### Finding the pressure that gives TiCo2Mo2Si3 (Cmcm) a chosen lattice parameter a

We seek the pressure at which TiCo2Mo2Si3 (Cmcm) has a lattice parameter a of 3.495 Å, within 0.001 Å. The calculations use PBE in the unnamed plane-wave code. Only the following settings can be computed: 0, 2, 4 and 6 GPa.

At 0 GPa, the first run yields 3.506 Å. The value so far is too high. We know that pressure usually shortens the lattice parameters. The next setting is therefore 4 GPa. It gives 3.486 Å.

From the last two runs, a straight line gives about 2.2 GPa. We take 2 GPa, the nearest setting. It returns 3.496 Å. This is within the tolerance. The search ends.